I looked for a minimum direct gap of 1.691 eV, within 0.100 eV, among 11 crystals that contain silicon. Each candidate was calculated in turn, using revPBE in Quantum ESPRESSO. The structures were relaxed first, with PBEsol. These calculations used them as they were.

The table lists the mean atomic mass of each candidate. These values were known beforehand.

| candidate | structure | mean atomic mass (u) |
|---|---|---|
| Hf2SiPbO8 | I-4m2 | 60.0 |
| HfSiO4 | Cmmm | 45.1 |
| Si3N4 | I-43d | 20.0 |
| OsSi | P2_13 | 109.2 |
| TiSiO4 | P6_3mc | 23.3 |
| SiGe7 | P3m1 | 67.1 |
| Si7Ge2Sn | R3m | 46.1 |
| TiSiO4 | Cmmm | 23.3 |
| SiGe | zinc blende | 50.4 |
| Ge2SiN4 | Cc | 32.8 |
| SiC | wurtzite | 20.0 |

Among crystals that contain silicon, a higher mean atomic mass mostly goes with a smaller minimum direct gap. That guides the choice here. Si3N4 came first, with a result of 4.335 eV. The value was too high, so the next candidate needed a higher mean atomic mass. SiGe7 has 67.1 u. Its result was 0.145 eV. From the last two results, a linear estimate suggests a mean atomic mass of about 49.7 u. So I ran SiGe, whose mean atomic mass of 50.4 u is closest. That gave 1.641 eV. This one fits, so I stopped here.